Which of 14 crystals of three elements has a refractive index of 1.5, within 0.1? I calculate the refractive index candidate by candidate with PBE in VASP 6.6.1.

Before starting, I collect the known minimum direct gap of each candidate from earlier calculations in a table.

```
candidate                  minimum direct gap (eV)
K2HfCl6 (Fm-3m)                               4.10
SiPN3 (Amm2)                                  1.55
MgZnTe2 (P-4m2)                               1.48
Y2MgS4 (P-6m2)                                1.96
Mg4TeSe3 (P-43m)                              2.09
TiSnO4 (Cmmm)                                 1.61
PbSb2O6 (P-31m)                               2.35
Cs2GeF6 (Fm-3m)                               6.00
KBiO2 (R-3m)                                  1.72
ScAlAs2 (P3m1)                                1.64
YTaO4 (C2/c)                                  4.20
CdTiO3 (R-3)                                  2.98
ScTaO4 (P-4m2)                                2.88
CsSrI3 (cubic perovskite)                     3.85
```

Guide for the search: among crystals of three elements, earlier results show that a larger minimum direct gap mostly comes with a lower refractive index.

For the first candidate, MgZnTe2, the result is 2.7. The last value is too high. I continue with Cs2GeF6, whose minimum direct gap of 6.00 eV is larger, and get 1.4. The result is close enough to 1.5, so this crystal is my answer.